Matching a target effective hole mass within crystals of space group C2/m

The search covers 8 crystals of space group C2/m. The goal is an effective hole mass of 0.17 mₑ within 0.02 mₑ, calculated for each candidate in turn with r2SCAN+D3(BJ) in the unnamed plane-wave code. We start from known values. The next table gives the minimum direct gap of each candidate from earlier work.

```
candidate   minimum direct gap (eV)
Bi4Sb2Te9                      0.60
KZr2BiO6                       3.60
KHf2BiO6                       3.68
HfSeS                          0.93
ZrHf2Te2S4                     1.07
BiSbSe3                        0.75
Y3Sc4N7                        0.99
KTi2BiO6                       2.89
```

Past results for crystals of space group C2/m guide the search. In these crystals a larger minimum direct gap mostly means a larger effective hole mass.

For Y3Sc4N7, the first candidate, you obtain 0.37 mₑ.

Too high, so you choose Bi4Sb2Te9, whose minimum direct gap is smaller at 0.60 eV. The calculation gives 0.18 mₑ.

That matches the target of 0.17 mₑ, and the search ends after two runs.